**Setting the mean nearest-neighbour distance of HfMoO5 (Pmn2_1) by varying the pressure**

Which pressure gives HfMoO5 (Pmn2_1) a mean nearest-neighbour distance of 1.8775 Å, within 0.0006 Å? We address this with PBEsol calculations in VASP. Calculations are available only at 0, 2, 4 and 6 GPa.

Our first run uses 6 GPa and returns 1.8664 Å. The result to date is too low. The next step follows from the fact that pressure usually brings the atoms closer together. Setting 2 GPa gives 1.8738 Å.

A linear estimate places the target near 0.0 GPa. The closest available setting is 0 GPa. The run gives 1.8777 Å. With this result inside the tolerance, the search stops.